Which pressure gives SnBr4 (P2_1/c) a minimum direct gap of 3.15 eV? A deviation of up to 0.03 eV is accepted. The minimum direct gap is calculated with HSE06@PBE in GPAW 26.7.0. All crystal structures had been relaxed with r2SCAN+D3(BJ) before these calculations. The available settings are 0, 2, 4 and 6 GPa. No others can be computed.

A first calculation at 0 GPa gives 3.69 eV. The result is too high, and the first run sat at the edge of the range. So only one direction is left. Running 2 GPa gives 3.40 eV. A straight line through the last two runs reaches the target near 3.7 GPa. The nearest available setting is 4 GPa, which gives 3.25 eV. The linear estimate from the last two runs is about 5.3 GPa. We take 6 GPa, the nearest available, and obtain 3.15 eV. The target is 3.15 eV, and this result lies within the tolerance. We stop here.